At which biaxial strain in its plane does the mean nearest-neighbour distance of CeTe3 (single layer) reach 3.08 Å, within 0.01 Å? We answer this with LDA calculations in GPAW. Runs are possible only at -2, -1, 0, +1 and +2 %, so the answer is limited to these settings.

A first run at +2 % yields 3.15 Å. So far the result is too high. It is known that stretching a crystal usually moves its atoms apart. This points to 0 % as the next setting, which yields 3.11 Å.

The change was in the right direction but too small. The next run, at -2 %, yields 3.06 Å. From the last two runs, a linear estimate gives -1.2 %. At -1 %, the closest available setting, the result is 3.08 Å. The result is close enough to 3.08 Å, and no further runs are needed.